## Tuning the density of Ba2HfTiO6 (P4/mmm) by biaxial strain in the (100) plane

Calculations with PBEsol, performed in GPAW, are used to determine the biaxial strain in the (100) plane at which Ba2HfTiO6 (P4/mmm) attains a density of 7.14 g/cm³, within 0.01 g/cm³. The setting can take only the values 0, +0.5, +1 and +1.5 %, and no others are available for calculation.

A first calculation at 0 % gives a value of 7.29 g/cm³. At this stage the result was too high. It is known that stretching a crystal usually lowers its density. Accordingly, the search moved to +0.5 %, where the calculated value was 7.24 g/cm³. A straight line through the last two runs reaches the target at about +1.50 %. The nearest available setting, +1.5 %, gives 7.13 g/cm³. This result lies within the tolerance, and the search ended.